The aim here is to find the strain along [100] under uniaxial stress at which Ge3SnSe4 (Pm) has a minimum direct gap of 0.864 eV, to within 0.007 eV, using rev-vdW-DF2 in VASP. The calculations are limited to a fixed set of settings, namely -2, -1, 0, +1 and +2 %.

A first calculation at +2 % yields 0.882 eV. With the first run already at an end of the range and its value too high, there was just one direction left to go. Moving that way to +1 % gave 0.848 eV. The target of 0.864 eV falls in the gap between two neighbouring settings, +1 % and +2 %. Since neither result is within the tolerance, there is no setting to report. The best available is +1 %, which gives 0.848 eV, and a linear estimate between the two places the target at about +1.5 %.